At which biaxial strain in the (11-20) plane does the volume per atom of Sc2GaInO6 (R3) reach 11.550 Å³, within 0.030 Å³? We answer this with PBEsol calculations in the unnamed plane-wave code. We pick the answer from -2, -1, 0, +1 and +2 %, because those are the only settings we can run.

Starting at 0 %, we obtain 11.305 Å³. So far the result is too low. We know that stretching a crystal usually gives it more volume, so the next run uses +2 % and gives 11.551 Å³.

With 11.551 Å³ at +2 %, the search ends after two runs. Interpolating between the runs, exactly 11.550 Å³ lies at about +1.99 %.